### Search over biaxial strain in the (0001) plane for a target mean nearest-neighbour distance in ZnHgSe2 (P3m1)

Sought here is the biaxial strain in the (0001) plane that gives ZnHgSe2 (P3m1) a mean nearest-neighbour distance of 2.525 Å within 0.001 Å. The values come from r2SCAN in VASP. At settings other than -0.5, 0, +0.5 and +1 %, no runs can be done.

First run: 0 %, giving 2.522 Å. So far the result is too low. Because stretching a crystal usually moves its atoms apart, the search turns to +1 %. The run there gives 2.529 Å.

A straight line through the last two runs reaches the target at about +0.43 %. The nearest available setting, +0.5 %, gives 2.525 Å. The target of 2.525 Å is met within the tolerance, and the search is complete after three runs.